Mean nearest-neighbour distance of CdTe (zinc blende) as a function of share of Cd replaced by Zn

We sought the share of Cd replaced by Zn at which the mean nearest-neighbour distance of CdTe (zinc blende) reaches 2.808 Å within 0.008 Å, using Stillinger-Weber calculations in LAMMPS. Calculations are available only at the following settings: 0, 25, 50, 75 and 100 %.

An initial calculation at 50 % yields 2.694 Å. The value falls short of the target. To establish the direction of change, a second calculation was performed at 100 %, yielding 2.642 Å. The last step went in the wrong direction, so the next run was made on the other side, at 0 %. It gives 2.805 Å. The result is within the tolerance, so no further runs were required.

The table below summarizes all runs described above, in chronological order.

| share replaced (%) | mean nearest-neighbour distance (Å) |
|---|---|
| 50 | 2.694 |
| 100 | 2.642 |
| 0 | 2.805 |